There are 12 crystals of space group C222 that contain oxygen to choose from. We want a lattice parameter a of 6.201 Å, with a tolerance of 0.030 Å. MACE computes one candidate at a time with MACE-MPA-0+D3(BJ).

We already know the mean atomic mass of every candidate. The table lists these values.

```
candidate	mean atomic mass (u)
ZrSi2O6	27.0
Y2TaNbO8	48.3
GeC2O6	21.4
Zr2HfSiO8	43.1
HfTi3O8	37.5
TiSi2O6	22.2
Zr3HfO8	48.3
Zr3GeO8	39.5
Si2CO6	18.2
Si2SnO6	30.1
Hf2SnO6	63.5
Zr2HfSnO8	50.6
```

Earlier results for crystals of space group C222 that contain oxygen show a pattern. Those with a higher mean atomic mass mostly have a larger lattice parameter a. This guides the choice.

The first candidate is Y2TaNbO8. Its lattice parameter a comes out as 5.673 Å. The value falls short of the target. We pick a higher mean atomic mass. Hf2SnO6 has 63.5 u and yields 6.196 Å. This matches the target of 6.201 Å. The crystal sought is found after two runs.